For ZrNb2Pb3O9 (Cmmm), I searched for the biaxial strain in the (001) plane that brings the density to 8.440 g/cm³ ± 0.010 g/cm³. All runs used PBEsol in the unnamed code. In this setup, runs are possible only at 0, +0.8, +1.6 and +2.4 %.

I began with a run at 0 %, which gave 8.540 g/cm³. The last value was too high. Because stretching a crystal usually lowers its density, I chose +0.8 % for the next run, and it gave 8.446 g/cm³. The result lies within the tolerance of the target, so no further runs are needed.